Determination of the strain along [0001] under uniaxial stress at which InAlN2 (P3m1) attains a prescribed band gap

At which strain along [0001] under uniaxial stress does the band gap of InAlN2 (P3m1) come to 0.986 eV, within 0.008 eV? Calculations with PBEsol, carried out in FLEUR, are used to answer this. Runs are possible at -1, -0.5, 0, +0.5 and +1 %, and at no intermediate or other setting.

At 0 %, the first calculation yields 0.948 eV. As the value falls short of the target and one point gives no direction, a second calculation is carried out at -0.5 %. It yields 0.987 eV.

This result is acceptable within the tolerance, which ends the search. An interpolation between the runs places the exact value of 0.986 eV at about -0.487 %.